Here the question is which of 14 crystals that contain bismuth reaches a formation energy of -0.318 eV/atom, within 0.070 eV/atom. We answer it by calculating one candidate after another with HSE06 in the unnamed plane-wave code. We already know the mean atomic mass of every candidate and list it below.

| candidate | mean atomic mass (u) |
|---|---|
| Ba2SrCaLi4Bi4 (C2/m) | 105.50 |
| ZnBiAsSe (R3m) | 107.06 |
| In5Au6Bi (R32) | 163.74 |
| BiVO4 (I4_1/a) | 53.99 |
| YBiSeO2 (Cmcm) | 81.77 |
| LaZnAuBi2 (P3m1) | 163.84 |
| LaBiTeO2 (I4mm) | 101.50 |
| LuBiO4 (I4_1/a) | 74.66 |
| AlGa3Bi3As (Pmm2) | 117.25 |
| Ba2Na4SrCaBi4 (C2/m) | 110.85 |
| SrAgBiSe3 (P2_1/m) | 106.90 |
| MgBi2O6 (C2/m) | 59.81 |
| Lu2BiN (P4/nmm) | 143.23 |
| Al2GaCd3Bi3Te3 (Cm) | 122.55 |

Among crystals that contain bismuth, a higher mean atomic mass mostly goes with a higher formation energy, as earlier results show. The search uses this to pick candidates.

The search starts with Ba2SrCaLi4Bi4, whose formation energy comes out at -0.972 eV/atom. Since the value is too low, the search moves to Al2GaCd3Bi3Te3, whose mean atomic mass is higher at 122.55 u. Its result is -0.306 eV/atom. This matches the target of -0.318 eV/atom, and the search stops after two runs.